**Screening crystals that contain germanium for a wanted mean nearest-neighbour distance**

For a set of 14 crystals that contain germanium, the task is to find one with a mean nearest-neighbour distance of 2.00 Å, within 0.04 Å. Candidates are calculated one by one with PET-OMAD-S in UPET.

Below, the table lists the mean atomic mass of each candidate, which is already known.

```
candidate    structure  mean atomic mass (u)
PdPt5SiGe2        Amm2                139.46
Si5GeSn2            P1                 56.31
GeSnPb4           P3m1                170.02
TiGe2             Fddd                 64.38
SiGe5            I-4m2                 65.21
SiGe7            P-43m                 67.06
SiGe        I2_12_12_1                 50.36
ZrSiGeN4    I2_12_12_1                 35.42
CsGeCl3            R3m                 62.38
SrSiGePbO6        Pmmm                 49.15
ZrSi3Ge3C         Pmm2                 50.67
HfSi2GeO8           P3                 36.27
GeO2                C2                 34.88
Pt6SiGe2           P-6                149.31
```

Among crystals that contain germanium, a higher mean atomic mass has mostly come with a larger mean nearest-neighbour distance in earlier results. The search used this to decide which candidate to try.

We start with GeSnPb4, which gives a mean nearest-neighbour distance of 2.85 Å. The result is above the target, so we choose a crystal with a lower mean atomic mass, namely SiGe5 (65.21 u). It gives 2.43 Å. This is too high, so a crystal with a lower mean atomic mass is next: ZrSiGeN4, whose mean atomic mass is 35.42 u. It gives 1.81 Å. A straight line through the last two results puts the target at a mean atomic mass of about 44.55 u. Of the remaining candidates, SrSiGePbO6 comes nearest (49.15 u), and it gives 2.00 Å. This crystal meets the target within the tolerance, which ended the search after four runs.